This search looks for the pressure that brings the minimum direct gap of GePbO2 (Cm) to 2.4 eV within 0.1 eV, using GPAW with PBE0@PBE. Before these calculations, the crystal structures had been relaxed with rev-vdW-DF2. The settings available for a run are 0, 2, 4 and 8 GPa, and nothing in between.

To begin, we calculate at 0 GPa. The result is 3.1 eV. With the first run at the end of the range already too high, every remaining candidate lies on one side. The workflow picks 2 GPa and obtains 2.8 eV. Drawing a straight line through the last two points puts the target near 4.7 GPa. We run at 4 GPa, the closest setting we can use, and get 2.7 eV. A straight line through the last two runs reaches the target at about 10.0 GPa. The nearest available setting is 8 GPa, which gives 2.4 eV. This is within the tolerance of the target, so the search stops here.